Using PBE0@PBE in GPAW 26.7.0, the band gap is calculated for one candidate after another, in order to find which of 11 crystals that contain sulfur reaches 4.56 eV within 0.10 eV. The structures entering these calculations were taken from an earlier relaxation with PBEsol.

The candidates are listed below together with their known mean atomic mass.

| candidate | structure | mean atomic mass (u) |
|---|---|---|
| BaSeS3 | P2_1/m | 62.50 |
| K2SI3Br3 | R3m | 81.19 |
| Mg3Zn6Cd3Se8S4 | Cm | 65.10 |
| MgZn3Te2SeS | Pm | 73.33 |
| LaSF | P4/nmm | 63.32 |
| Sb4SeS5 | P2_1/m | 72.63 |
| KLiS | P4/nmm | 26.03 |
| Y2Tl2TeS3 | Cm | 101.29 |
| SiPbS3 | R3c | 66.29 |
| Ca2SO | P4/mmm | 32.05 |
| Zn2SeS | P3m1 | 60.45 |

The choice is guided by earlier results for crystals that contain sulfur: where the mean atomic mass is higher, the band gap mostly takes a smaller value. For MgZn3Te2SeS, the first candidate, the calculation gives 2.69 eV. As the value falls short of the target, the next candidate should have a lower mean atomic mass. This is KLiS, at 26.03 u, which gives 4.99 eV. The last two results, joined by a straight line, point to a mean atomic mass of about 34.87 u. The nearest candidate left is Ca2SO (32.05 u), which gives 4.60 eV. The search is thus complete: this crystal meets the requirement within the tolerance.